Finding the strain along [100] under uniaxial stress at which Zr3Nb2O10 (C2/m) reaches a target mean nearest-neighbour distance

Which strain along [100] under uniaxial stress gives Zr3Nb2O10 (C2/m) a mean nearest-neighbour distance of 2.136 Å, within 0.001 Å? Runs with PBEsol in Quantum ESPRESSO are carried out until this is settled. Only the settings -2.4, -1.6, -0.8 and 0 % can be used in the calculations.

We begin at 0 % and obtain 2.153 Å. Because the current value is too high and stretching a crystal usually moves its atoms apart, the setting is moved accordingly. The run at −1.6 % gives 2.143 Å. A straight line through the last two runs reaches the target at about −2.72 %. The nearest available setting is −2.4 %, which gives 2.137 Å. This agrees with the target of 2.136 Å within the tolerance, which concludes the search after three runs.

The runs described in this section are listed below in chronological order.

```
strain (%)	mean nearest-neighbour distance (Å)
0	2.153
-1.6	2.143
-2.4	2.137
```